**The minimum direct gap of crystals of space group Cmc2_1 and the search for a target value**

A minimum direct gap of 4.1 eV, within 0.1 eV, is the target. The 9 candidates are crystals of space group Cmc2_1, and each is calculated individually with PBE0@PBE in GPAW. The geometries used here come from an earlier relaxation with PBEsol. For all candidates, the mean atomic mass is known in advance. It is listed in the following table.

| candidate | mean atomic mass (u) |
|---|---|
| AlB2N3 | 15 |
| Cs2S3 | 72 |
| Si2P2O | 27 |
| Si2As2O | 44 |
| Si2SnC3 | 35 |
| ZnCd2Te3 | 112 |
| Ba2PbAs2 | 126 |
| Cs2Se3 | 101 |
| Cs2Te3 | 130 |

Within crystals of space group Cmc2_1, earlier results show a trend. Those whose mean atomic mass is higher mostly have a minimum direct gap that is smaller. This trend guides which candidate is taken next.

1. The first candidate, Si2As2O, gives 2.5 eV.
2. Since the result is too low, AlB2N3 is chosen next for its lower mean atomic mass of 15 u. It yields 6.5 eV.
3. Line through the last two results: mean atomic mass ≈ 32 u. Nearest candidate left is Si2SnC3 at 35 u. It gives 4.1 eV.

With this result, the target of 4.1 eV is met within the tolerance. The crystal sought has thus been found.